For CsPbBrCl2 (P4/mmm), the question is what strain along [001] under uniaxial stress gives a volume per atom of 37.898 Å³, within 0.030 Å³. Runs at different settings were calculated in VASP 6.6.1 with PBEsol. It should be kept in mind that runs are possible only at 0, +0.75, +1.5 and +2.25 %.

The search starts at 0 %, where the result is 37.246 Å³. At this stage the value is too low. Since stretching a crystal usually gives it more volume, the search moved to +1.5 %, and the calculation there gave 37.689 Å³. From the last two runs, a straight line would reach the target near +2.21 %. Since the nearest available setting is +2.25 %, the next run uses it and gives 37.911 Å³. With this value inside the tolerance, the search is finished.